# Finding the thickness of a film with (100) faces that gives FeCo2Ni2 (C2/m) a chosen maximum atomic spin moment

For FeCo2Ni2 (C2/m), the maximum atomic spin moment should reach 2.635 μB, within 0.002 μB. The task is to find the thickness of a film with (100) faces at which this happens. Each run is a PBEsol calculation in the unnamed plane-wave code. The set of possible settings is 3.5, 7.1, 10.6 and 14.2 Å, and no others can be run.

The first calculation is at 3.5 Å. The result is 2.730 μB.

A value above the target at the end of the range leaves only one direction open. The run with 10.6 Å comes next and gives 2.634 μB. The target of 2.635 μB is met within the tolerance. The search took two runs.